### Setting the volume per atom of MnCr2O4 (spinel) through the choice of biaxial strain in the (001) plane

At which biaxial strain in the (001) plane does the volume per atom of MnCr2O4 (spinel) come to 11.12 Å³, within 0.02 Å³? This is determined with rigid-ion Morse in LAMMPS. The accessible settings are limited to -2, -1, 0, +1 and +2 %.

A first run at −1 % gives 10.92 Å³. The value so far is too low. Since stretching a crystal usually gives it more volume, the next setting is 0 %, which gives 11.00 Å³. Since the last step fell short, the run at +2 %, further in the same direction, follows and gives 11.13 Å³. This lies within tolerance, so the search stops after three runs. Interpolation between the runs places exactly 11.12 Å³ at about +1.85 %.